Finding the biaxial strain in the (110) plane that gives Ca4P2O (I4/mmm) a desired volume per atom

The question addressed here is at which biaxial strain in the (110) plane the volume per atom of Ca4P2O (I4/mmm) reaches 20.90 Å³, within 0.03 Å³, and it is answered by LDA calculations in VASP. Calculations are available only at 0, +0.75, +1.5 and +2.25 %, so the answer can be given only in terms of these settings.

A first calculation at +2.25 % gives a value of 21.10 Å³.

The present value is too high. Given that stretching a crystal usually gives it more volume, the appropriate step is towards +1.5 %, and the run at that setting returned 20.89 Å³.

This lies within the tolerance of the target, and the search therefore ends here.

If one interpolates between the runs, exactly 20.90 Å³ is expected at about +1.536 %.